We look for a crystal among 12 crystals that contain strontium whose shear modulus is 44.2 GPa, to within 3.0 GPa. Each candidate is calculated separately with SevenNet-0, using SevenNet. Previous calculations provide the mean nearest-neighbour distance of all candidates, and we summarise them in the table that follows.

| candidate | structure | mean nearest-neighbour distance (Å) |
|---|---|---|
| Sr4RuSbO8 | C2/m | 2.14 |
| Sr2GaAuO4 | P4/mmm | 2.25 |
| BaSrHfTiO6 | F-43m | 2.18 |
| SrZrNi2Sb2 | R3m | 2.67 |
| BaSr2Hf3O9 | P4/mmm | 2.24 |
| BaSrTiPbO6 | Pmm2 | 2.13 |
| Sr2Ca2As2O | Imm2 | 2.67 |
| Sr2CuTeO6 | I4/m | 2.10 |
| SrCaBi | I4/mmm | 3.28 |
| Rb2BaSrBr6 | P2_1/c | 3.19 |
| BaSrIn2O5 | Cm | 2.22 |
| KSrTi2O6 | P4/mmm | 2.14 |

The choice is guided by earlier results for crystals that contain strontium. In those, crystals with a larger mean nearest-neighbour distance mostly show a lower shear modulus. We begin with Sr2Ca2As2O. Result: 19.1 GPa. Too low. The next candidate should have a smaller mean nearest-neighbour distance, so we take Sr2GaAuO4, whose mean nearest-neighbour distance is 2.25 Å. Result: 46.4 GPa. The search is complete: this is the crystal we were after, found after two runs.